Which of 14 crystals of space group C2/m has a shear modulus of 65.1 GPa (tolerance 3.0 GPa)? Candidates are evaluated sequentially with MACE-MPA-0 in MACE.

From earlier calculations, the candidates have the following volumes per atom:

| candidate | volume per atom (Å³) |
|---|---|
| CoCu2Ag | 13.366 |
| Mg2ZnHg3O6 | 14.102 |
| Hf5C2N3 | 11.904 |
| Ge4TeSeS2 | 22.450 |
| Co4NiPdPt2O8 | 10.752 |
| AlInCu2O4 | 12.307 |
| FeNiRu2 | 12.813 |
| Al4PtIr2 | 17.636 |
| LiAu7O4 | 17.341 |
| Ni5Si3Ge2 | 12.971 |
| HfCoNiSi2 | 13.561 |
| NaSn2BiO6 | 16.922 |
| Ni2Cu3 | 11.517 |
| Pb6C5 | 18.567 |

The selection is guided by earlier results for crystals of space group C2/m: in these, the shear modulus mostly falls as the volume per atom rises.

The first calculation, for Ge4TeSeS2, yields 30.8 GPa. The result is too low. Next is a crystal with a smaller volume per atom: Al4PtIr2, with 17.636 Å³. It gives 39.6 GPa. The value falls short of the target. NaSn2BiO6, whose volume per atom is smaller at 16.922 Å³, is calculated next. It gives 27.6 GPa. The value for NaSn2BiO6 does not follow the expected dependence on volume per atom. The search proceeds with the remaining candidates. Since the value is too low, we picked Mg2ZnHg3O6, which has a smaller volume per atom of 14.102 Å³. The result is 27.8 GPa. The result is too low. Next is a crystal with a smaller volume per atom: Ni2Cu3, with 11.517 Å³. It gives 61.5 GPa. A straight line through the last two results places the target at a volume per atom of about 11.241 Å³. The closest remaining candidate is Co4NiPdPt2O8 (10.752 Å³), which gives 65.4 GPa. This crystal is therefore identified as the one sought, and no further candidates are examined.